Among 12 crystals of three elements, one with a maximum lasting d-shell moment of 0.209 μB, within 0.030 μB, is sought. Candidates are calculated one at a time with PBEsol+DMFT in w2dynamics. These calculations use structures previously relaxed with r2SCAN. The DMFT results are for the paramagnetic state at 600 K. Known values of maximum instantaneous d-shell moment from earlier calculations:

```
candidate     structure  max. instantaneous moment of a d shell (μB)
ZrNbC2             R-3m                                         1.65
TiV3Cr8           P-4m2                                         1.96
Al7Ni5Pt2          P2/m                                         0.93
TiAlCo2          P4/mmm                                         1.60
CoNiSi2          Pmc2_1                                         1.32
VIr2W              Imma                                         1.83
CaRu2O6           P-31m                                         1.89
HfNbIr6           Fm-3m                                         1.70
WMoN               Imma                                         1.73
VW2N3               R32                                         1.73
AlCoGe     half-Heusler                                         1.31
CaNi4O8            R-3m                                         1.84
```

For crystals of three elements, earlier results link a larger maximum instantaneous d-shell moment to a larger maximum lasting d-shell moment in most cases, which guides the choice of candidate.

1. For ZrNbC2, the first candidate, the maximum lasting d-shell moment is 0.053 μB.
2. The value is too low, so WMoN is tried next for its larger maximum instantaneous d-shell moment of 1.73 μB. It gives 0.055 μB.
3. Too low. Moving to a larger maximum instantaneous d-shell moment, the next candidate is VIr2W (1.83 μB), which yields 0.197 μB.

This is the crystal that was looked for, and the search ends.